At which biaxial strain in the (001) plane does SiSe2 (Ibam) attain a band gap of 2.227 eV, to within 0.020 eV? This was determined from r2SCAN+D3(BJ) calculations performed with VASP 6.6.1. Calculations are available only at the following settings: -3, -1.5, 0, +1.5 and +3 %.

At 0 %, the calculation gives 2.052 eV. The value falls short of the target. To establish the direction of change, a second calculation was performed at +1.5 %, yielding 2.140 eV. Drawing a straight line through the two most recent runs gives an estimate of about +3.0 %. The nearest setting available is +3 %, which yields 2.227 eV. The target is thus met at +3 %, where the calculation gives 2.227 eV.

The complete set of runs is given in the following table, ordered as they were performed.

```
strain (%)  band gap (eV)
0                   2.052
1.5                 2.140
3                   2.227
```